This search covers 13 crystals of space group Pm. The goal is a Debye temperature of 402.82 K within 10.00 K, and we calculate candidates one at a time using SevenNet-l3i5 in SevenNet. Earlier calculations give the volume per atom of each candidate, listed below.

| candidate | volume per atom (Å³) |
|---|---|
| Mg3CdHg2Te6 | 35.84 |
| ZrHfGeSnO8 | 12.10 |
| Ga4In2Sb4AsP | 29.05 |
| NbSi2Ge4Pb | 21.73 |
| In6SbAs3P2 | 29.60 |
| NiPdPt2Si4 | 14.51 |
| Nb2WCN2 | 11.63 |
| Zn2Pb2Se3S | 27.34 |
| TiIrRu2Si4 | 13.62 |
| NiRu3Si3Ge | 13.75 |
| FeCoNi2B4 | 8.03 |
| Ti4Ni4Si3Ge | 13.43 |
| Al5GaSb5As | 29.14 |

Past results for crystals of space group Pm point the way: a larger volume per atom has mostly come with a lower Debye temperature, and the choice follows from that.

The first candidate is Ga4In2Sb4AsP, and its Debye temperature comes out as 210.43 K. That is too low, so a crystal with a smaller volume per atom is next: NiPdPt2Si4, whose volume per atom is 14.51 Å³. It gives 275.86 K. Too low a value calls for a smaller volume per atom. The candidate FeCoNi2B4, with 8.03 Å³, is calculated next and gives 576.07 K. A linear estimate based on the last two results gives a volume per atom of roughly 11.77 Å³. Among those left, Nb2WCN2 is closest at 11.63 Å³. Its result is 415.17 K. Following a straight line through the two latest results, we aim for a volume per atom of about 11.91 Å³. That points to ZrHfGeSnO8 (12.10 Å³), which gives 533.95 K. With ZrHfGeSnO8, the result went the wrong way despite the rule of thumb. The volume per atom is not the whole story, but we continue. Being too high, this points towards a larger volume per atom. The candidate NiRu3Si3Ge, with a volume per atom of 13.75 Å³, gives 405.33 K. This is the crystal we were looking for, so the search stops here.